To find at which pressure the lattice parameter b of InCuI4 (C2/m) comes to 3.95 Å, within 0.02 Å, we ran calculations with r2SCAN+D3(BJ) in VASP. Only the settings 0, 2, 4 and 8 GPa can be used for the calculations.

A first run at 0 GPa gives 4.15 Å.

The value so far is too high. Since pressure usually shortens the lattice parameters, the next run moves to 4 GPa, which gives 4.01 Å.

The last step went the right way but not far enough, so the next run is at 8 GPa, further on. It gives 3.91 Å.

No available setting meets the tolerance. The target of 3.95 Å lies between the results for the neighbouring settings 4 GPa and 8 GPa, but neither result is close enough. The nearer one is 8 GPa, at 3.91 Å. A straight line between the two results reaches 3.95 Å at about 6.4 GPa.

The runs discussed so far are summarized below, in the sequence in which they were performed.

| pressure (GPa) | b (Å) |
|---|---|
| 0 | 4.15 |
| 4 | 4.01 |
| 8 | 3.91 |